Choice of a crystal among crystals that contain sulfur by minimum direct gap

Of 11 crystals that contain sulfur, one is sought whose minimum direct gap comes to 0.8 eV, within 0.1 eV. Each candidate is calculated in turn with rSCAN in GPAW. The table gives the formation energy of the candidates, known from earlier calculations.

```
candidate         formation energy (eV/atom)
Cu3SbS4 (I-43m)                        0.231
ZnBeS2 (P3m1)                         −1.078
CdPbS2 (P3m1)                         −0.606
Ag2GeS3 (Cmc2_1)                      −0.311
Ga2CS (P3m1)                          −0.151
GaAuS2 (I-42d)                        −0.468
MgZn2S3 (P3m1)                        −1.214
MgZnS2 (P3m1)                         −1.323
HgPbS2 (P3m1)                         −0.341
Na2GeS3 (Cmc2_1)                      −0.987
CdHgS2 (P3m1)                         −0.541
```

For crystals that contain sulfur, earlier results link a higher formation energy to a smaller minimum direct gap in most cases. The choice of the next candidate follows this trend.

1. The first candidate is ZnBeS2, with a minimum direct gap of 3.8 eV.
2. Too high, so the search moves to a higher formation energy. The choice is Cu3SbS4, with 0.231 eV/atom, which gives 0.8 eV.

This crystal meets the target of 0.8 eV within the tolerance and is the one that was looked for.